### Searching crystals that contain aluminium for a target formation energy

The target is a formation energy of −2.91 eV/atom, within 0.10 eV/atom. There are 12 crystals that contain aluminium to choose from. Candidates are calculated one by one, using SevenNet-0 in SevenNet.

For each candidate, the volume per atom has already been calculated. The values are collected below.

```
candidate       structure  volume per atom (Å³)
AlNi12Si2Ge        I4/mmm                  11.0
BaHfAl2O6          P4/mmm                  10.8
AlGa3In4N8             Pm                  13.7
Nb6AlSb              Pm-3                  18.3
Ca4Li7Al             P2/m                  26.5
LaLuAl2O6            Imm2                  10.7
Al2Ga4PN5            P3m1                  12.6
Al3Ga5Sb3As2N3       P3m1                  20.6
Al4B4Sb2AsP5           P1                  17.8
Al3Ga3In2N8            Cm                  12.3
TaAlO4            P-42_1m                  11.0
NaAlPt3            P6/mmm                  17.5
```

The choice is guided by earlier results. In crystals that contain aluminium, the volume per atom and the formation energy mostly rise together. A larger volume per atom points to a higher formation energy. AlNi12Si2Ge is calculated first. The result is −0.41 eV/atom. This lies above the target. A smaller volume per atom should help. LaLuAl2O6 is taken next, with a volume per atom of 10.7 Å³. The result is −3.33 eV/atom. That is too low. So the next crystal should have a larger volume per atom. The choice is BaHfAl2O6, with a volume per atom of 10.8 Å³. It gives −2.88 eV/atom. The value lies within the tolerance. The crystal we wanted has been found.